**Tuning the volume per atom of Ta2O5 (C2/m) by varying the biaxial strain in the (001) plane**

For Ta2O5 (C2/m), find the biaxial strain in the (001) plane that gives a volume per atom of 13.18 Å³, within 0.01 Å³. Method optB88-vdW, program CP2K 2026.2. The settings are limited to -1.5, -1, -0.5 and 0 %.

Start at 0 %, giving 13.37 Å³. The result so far is too high, and stretching a crystal usually gives it more volume. -1 % is therefore next and gives 13.25 Å³. A straight line through the last two results points to about -1.58 %. -1.5 % is the nearest setting and gives 13.19 Å³. The target of 13.18 Å³ is met within tolerance, so the search stops here.